# A search of crystals with the fcc structure for a given Debye temperature

The question to be answered is which of 13 crystals with the fcc structure has a Debye temperature of 186.2 K, within 10.0 K. The Debye temperature is calculated for one candidate at a time with MACE-MPA-0 in MACE. Earlier calculations provide the mean nearest-neighbour distance for every candidate, as given in the following table.

<table>
<tr><th>candidate</th><th>mean nearest-neighbour distance (Å)</th></tr>
<tr><td>Fe</td><td>2.442</td></tr>
<tr><td>Rh</td><td>2.715</td></tr>
<tr><td>Y</td><td>3.579</td></tr>
<tr><td>Pm</td><td>3.656</td></tr>
<tr><td>Tc</td><td>2.749</td></tr>
<tr><td>Pd</td><td>2.800</td></tr>
<tr><td>Sc</td><td>3.270</td></tr>
<tr><td>Hf</td><td>3.156</td></tr>
<tr><td>Ni</td><td>2.490</td></tr>
<tr><td>Ru</td><td>2.708</td></tr>
<tr><td>Mg</td><td>3.188</td></tr>
<tr><td>Ir</td><td>2.727</td></tr>
<tr><td>Pb</td><td>3.536</td></tr>
</table>

Among crystals with the fcc structure, a larger mean nearest-neighbour distance has mostly been found to go with a lower Debye temperature. The choice of candidates is guided accordingly. The first candidate is Tc, and its Debye temperature is found to be 370.3 K. As the result is too high, Sc is taken next, its mean nearest-neighbour distance of 3.270 Å being larger. The calculation gives 334.6 K. This is too high, so a crystal with a larger mean nearest-neighbour distance is taken next: Pm, whose mean nearest-neighbour distance is 3.656 Å. It gives 178.3 K. This result is within the tolerance of the target, so the search among the crystals is complete.